# How the mean nearest-neighbour distance of NaLiS2 (P3m1) depends on biaxial strain in the (0001) plane: status of the search

The aim of this search is the biaxial strain in the (0001) plane that brings the mean nearest-neighbour distance of NaLiS2 (P3m1) to 2.4744 Å within 0.0010 Å. All runs use PET-OMat-S in UPET. I can only run calculations at the following settings: 0, +0.5, +1 and +1.5 %.

At +1 % I get 2.4724 Å. The value so far was too low. Since stretching a crystal usually moves its atoms apart, I moved to +1.5 %, on the side this points to, and obtained 2.4773 Å. No setting meets the tolerance. The target of 2.4744 Å lies between the results for +1 % and +1.5 %, which are neighbours among the available settings, but neither result is close enough. The closer of the two is +1 %, at 2.4724 Å. A straight line between the two results reaches the target at about +1.20 %.